## The biaxial strain in the (100) plane required for a prescribed minimum direct gap in Si3GeO8 (C2/m)

For Si3GeO8 (C2/m), I determine with PBEsol calculations in Quantum ESPRESSO 7.5 the biaxial strain in the (100) plane at which the minimum direct gap comes to 4.2 eV within 0.1 eV. The settings available to me were -1.5, -0.75, 0, +0.75 and +1.5 %, and I have no results in between.

At +0.75 %, the first calculation yields 3.7 eV. The value so far falls short of the target. To find the right direction, I make a second run at 0 % and find 3.9 eV.

Moving on in the same direction to -1.5 %, since the last step fell short, I find 4.2 eV. This matches the target of 4.2 eV within the tolerance, so I stopped the search after three runs.